At which strain along [0001] under uniaxial stress does the band gap of TlGeI3 (R3m) come to 1.40 eV, within 0.01 eV? I answered this with HSE06@PBE calculations in GPAW. The structures used here had already been relaxed with r2SCAN. Runs can be done at -0.8, 0, +0.8 and +1.6 % and at no other setting.

The first run, at 0 %, gave 1.30 eV. The result lies below the target, but one run says nothing about the direction, so I added a run at -0.8 %. That gave 1.25 eV.

Drawing a straight line through the last two results, I expected the target near +1.60 %. The closest setting I could use was +1.6 %, which gave 1.40 eV. Since this lies within the tolerance, no further runs were needed. The search took three runs in total.